### Screening crystals that contain magnesium for a target formation energy

This study searches among 11 crystals that contain magnesium for one with a formation energy of -2.877 eV/atom, to within 0.090 eV/atom, calculating candidates one by one with SevenNet-0 in SevenNet. Earlier calculations provide the mean nearest-neighbour distance for every candidate. These values are collected in the following table.

```
candidate,mean nearest-neighbour distance (Å)
Ba2MgS3 (P-6),2.6212
KMgBi (P4/nmm),3.2501
MgZn5Cd2S8 (P3m1),2.3891
MgGeP2 (I-42d),2.4093
Mg4ZnCdO6 (P-3m1),2.1543
Mg2HfTiO6 (P4/mmm),2.1152
Mg2HfTiO6 (Fm-3m),2.1103
Mg4ScAlO7 (P6_3/mmc),1.9675
Li2MgAg (P4/mmm),2.8768
MgCd4HgSe3S3 (Cm),2.5802
MgHfZnSe4 (C2/m),2.5308
```

In earlier results for crystals that contain magnesium, candidates with a larger mean nearest-neighbour distance have mostly had a higher formation energy. This is used here to narrow the choice.

For MgHfZnSe4, the first candidate, the result is -1.004 eV/atom.

To bring the value down toward the target, we move to a smaller mean nearest-neighbour distance with Mg4ScAlO7, whose mean nearest-neighbour distance is 1.9675 Å. Its result is -2.920 eV/atom.

That value is close enough to the target of -2.877 eV/atom, so this crystal is the one sought.